The question is which of 10 crystals with the fcc structure reaches a product of resistivity and mean free path of 9.23 ×10⁻¹⁶ Ω m² to within 0.30 ×10⁻¹⁶ Ω m². Candidates are calculated one after another with PBEsol in GPAW 26.7.0. The volume per atom of each candidate is known from earlier calculations and is listed below.

```
candidate  volume per atom (Å³)
Co                       10.501
Ca                       40.678
Ba                       58.894
Y                        30.768
Pd                       14.569
Rh                       13.619
In                       25.458
Pb                       29.856
Zr                       22.157
Ag                       16.645
```

Within crystals with the fcc structure, the volume per atom and the product of resistivity and mean free path have so far tended to rise together, those with a larger volume per atom mostly having a larger product of resistivity and mean free path. This informs the selection.

First to be calculated is Ba, with 20.17 ×10⁻¹⁶ Ω m². Above target. Next: In, smaller volume per atom (25.458 Å³). Result: 6.75 ×10⁻¹⁶ Ω m². Linear estimate from the last two results: a volume per atom of about 31.637 Å³. The closest candidate left is Y, at 30.768 Å³, which gives 10.23 ×10⁻¹⁶ Ω m². Estimate (straight line through the last two results): volume per atom about 29.242 Å³. Nearest remaining: Pb (29.856 Å³). Result: 7.92 ×10⁻¹⁶ Ω m². Search concluded without a match. On the results so far and the selection rule, the sought crystal should have a volume per atom between 29.856 Å³ and 30.768 Å³, yet none of the remaining candidates falls within that interval. The closest value obtained was that of Y, at 10.23 ×10⁻¹⁶ Ω m².